Calculations with HSE06 in VASP 6.6.1 determine at which thickness of a film with (110) faces the electron affinity of CdO (zinc blende) reaches 4.845 eV, to within 0.030 eV. All calculations use structures previously relaxed with PBEsol. Only the settings 3.6, 5.4, 7.2 and 9 Å can be computed.

Starting at 5.4 Å, the value is 4.427 eV. One run cannot show the direction for a value below the target. A run at 7.2 Å is added and gives 4.845 eV. The result lies close enough to 4.845 eV, within the tolerance, and the search is complete.